Calculations at the PET-MAD-S 1.6 level in UPET are used here to find at which pressure the volume per atom of ScAlGaInO6 (Cm) equals 11.653 Å³, within 0.040 Å³. We can run the calculations at 0, 2.5, 5 and 7.5 GPa, and at no other settings.

Starting at 0 GPa, the calculation gives 11.770 Å³. The value so far is too high. Because pressure lowers the volume per atom, the next run uses 5 GPa, which gives 11.367 Å³. Following a linear estimate from the last two results, the target lies near 1.5 GPa, so the next run is at 2.5 GPa. It gives 11.572 Å³. The search ends without a setting that meets the tolerance. Results for the neighbouring settings 0 GPa and 2.5 GPa bracket 11.653 Å³, yet both miss it. Closest is 2.5 GPa, with 11.572 Å³, and linear interpolation places the target near 1.5 GPa.